## Finding the pressure that gives GaInHgSe4 (Aem2) a desired lattice parameter b

This section seeks the pressure at which GaInHgSe4 (Aem2) attains a lattice parameter b of 7.865 Å, to within 0.006 Å, using PBEsol as implemented in GPAW. Calculations are available only at 0, 0.5, 1 and 2 GPa, so the answer can be given only in terms of these settings.

Starting at 0 GPa, the first run returns 7.995 Å. The value obtained so far is too high, and since pressure usually shortens the lattice parameters, the next run was placed at 0.5 GPa, which gave 7.958 Å. Drawing a straight line through the two most recent runs places the target at roughly 1.76 GPa, so the next run is made at the nearest available setting, 2 GPa, and gives 7.865 Å. The result is thus within the tolerance, which concludes the search after three runs.